### BaSr2Ti3O9 (P4/mmm): setting the mean nearest-neighbour distance by biaxial strain in the (100) plane

The task for BaSr2Ti3O9 (P4/mmm) is to find the biaxial strain in the (100) plane that brings its mean nearest-neighbour distance to 2.1208 Å, within 0.0008 Å, using PBEsol calculations in GPAW 26.7.0. Of all possible settings, only -0.5, 0, +0.5 and +1 % can be used in a run.

At 0 %, the first calculation returns 2.1159 Å.

Result too low at this point. It is known that stretching a crystal usually moves its atoms apart. Following that, +1 % was tried and gave 2.1246 Å.

Drawing a straight line through the two latest results puts the target at about +0.56 %, so +0.5 % is used as the nearest available setting. Result: 2.1206 Å.

That is within tolerance, so the search stops here.

Runs so far, in chronological order:

| strain (%) | mean nearest-neighbour distance (Å) |
|---|---|
| 0 | 2.1159 |
| 1 | 2.1246 |
| 0.5 | 2.1206 |